# Tuning the mean nearest-neighbour distance of NbW3Se8 (P-6m2) by biaxial strain in the (0001) plane

At which biaxial strain in the (0001) plane does the mean nearest-neighbour distance of NbW3Se8 (P-6m2) reach 2.6040 Å, within 0.0010 Å? Calculations with rVV10 in the unnamed code answer the question. Calculations are available only at 0, +1, +2 and +3 %.

At +3 %, the first calculation gives 2.6114 Å. The value found up to this point is too high. Stretching a crystal usually moves its atoms apart, so the search moves to +1 %, where the result is 2.5961 Å. A straight line through the last two runs reaches the target at about +2.0 %. The nearest available setting is +2 %, which gives 2.6036 Å. This meets the target of 2.6040 Å within the tolerance, which ends the search.

All the runs described above are collected in the following table, in the order they were carried out.

```
strain (%)  mean nearest-neighbour distance (Å)
3                                        2.6114
1                                        2.5961
2                                        2.6036
```